Finding the biaxial strain in the (0001) plane that gives Al3AsP2 (P-3m1) the wanted density

We're searching for the biaxial strain in the (0001) plane that gives Al3AsP2 (P-3m1) a density of 3.53 g/cm³, plus or minus 0.01 g/cm³, by running MACE-MPA-0 in MACE 0.3.16 at several settings. We can only run the calculation at a fixed set of settings, namely 0, +1, +2 and +3 %.

At 0 %, the first calculation comes out at 3.57 g/cm³. The current value is too high. It is known that stretching a crystal usually lowers its density. Following that, the next setting is +1 %, with a result of 3.53 g/cm³. Since this is within the tolerance of the target value, there is no need for another run.